Which of these 9 sheets that contain indium has a work function of 4.64 eV, within 0.03 eV? To find out, we calculate the work function candidate by candidate, with PBE+D3(BJ) in VASP.

For reference, we list the mean nearest-neighbour distance of each candidate. These values come from earlier calculations.

```
candidate                  form  mean nearest-neighbour distance (Å)
AlInTe3                2 layers                                 2.75
VInSe4             single layer                                 2.50
InSb                   4 layers                                 2.99
InSbTe3            single layer                                 2.96
InP                    4 layers                                 2.68
InAsS4                 2 layers                                 2.45
InSbSe3                2 layers                                 2.77
In3Te4             single layer                                 2.94
In2Te3     parallel, Te over In                                 2.94
```

In earlier results for sheets that contain indium, crystals whose mean nearest-neighbour distance is larger mostly have a work function that is smaller. This gives us a reasonable order in which to try the candidates.

We begin with VInSe4, which gives 5.61 eV. This is too high, so we turn to a crystal with a larger mean nearest-neighbour distance: In2Te3, whose mean nearest-neighbour distance is 2.94 Å. It gives 5.28 eV. Since the value is too high, the next candidate should have a larger mean nearest-neighbour distance. We take InSb, with 2.99 Å, which gives 4.64 eV. The result lies within the tolerance, which makes this the crystal sought. No further candidates need to be checked.